## How to find the share of Hf replaced by Zr that gives HfO2 (Pca2_1) a wanted lattice parameter c

Our question is simple to state: what share of Hf replaced by Zr brings the lattice parameter c of HfO2 (Pca2_1) to 5.0409 Å, to within 0.0010 Å? Calculations with PBEsol in the unnamed code will tell us. Runs are available at 0, 25, 50, 75 and 100 % and at no other settings.

Starting at 50 %, the calculation returns 5.0563 Å. That is too high. With one run we cannot yet tell which way to go, so we try 75 % next and get 5.0635 Å. Since the value moved away from the target, we switch direction and run at 0 %, which gives 5.0414 Å. This result is close enough to the target, so the search stops after three runs.